Finding which of the 12 crystals that contain gold has a mean nearest-neighbour distance of 2.1993 Å, within 0.0200 Å, meant calculating the candidates one after the other, which I did with PBEsol in VASP 6.6.1.

The table below lists the mean atomic mass of each candidate, which was already known.

| candidate | structure | mean atomic mass (u) |
|---|---|---|
| NdAlAu | P6_3/mmc | 123 |
| InNi2Au2Pd2Ge | P3m1 | 114 |
| BaAuAs | P-6m2 | 136 |
| AuBr | rock salt | 138 |
| Au2Bi | cubic Laves | 201 |
| InAuPd2 | Heusler | 131 |
| Cu2AgAuSn2 | I4mm | 112 |
| AlNi2AuSb2 | R3m | 97 |
| Sc2AlAuGe2 | Pmm2 | 77 |
| Sr2CrAuO4 | P4/mmm | 61 |
| Au6Si2C | P-62m | 139 |
| Rb4Au7Sn2 | R-3m | 151 |

In earlier results for crystals that contain gold, the ones with a higher mean atomic mass mostly have a larger mean nearest-neighbour distance too, so I picked candidates with that in mind.

To begin with I took Rb4Au7Sn2, which gave 2.9173 Å. Since the result was above the target, I moved to Sr2CrAuO4, with a lower mean atomic mass of 61 u, and got 2.2034 Å. This is therefore the crystal the search was meant to find, reached after two runs.